This section describes a search for the strain along a shortest lattice vector under uniaxial stress that brings the minimum direct gap of Bi2Te2S (single layer) to 1.21 eV, within 0.01 eV. All runs use PBE in VASP 6.6.1. The set of admissible settings is restricted to 0, +1.2, +2.4 and +3.6 %.

The search begins at +1.2 %, where the result is 1.13 eV. This is too low. Since a single run does not show in which direction to move, a second run is made at +2.4 %, giving 1.05 eV. On a linear estimate from the last two runs, the target lies near 0.0 %. The closest setting available is 0 %, and the result there is 1.21 eV. As this lies within the tolerance, the search terminates here.

The runs described above are listed below in the order in which they were performed.

```json
[
  {"strain (%)": 1.2, "minimum direct gap (eV)": 1.13},
  {"strain (%)": 2.4, "minimum direct gap (eV)": 1.05},
  {"strain (%)": 0, "minimum direct gap (eV)": 1.21}
]
```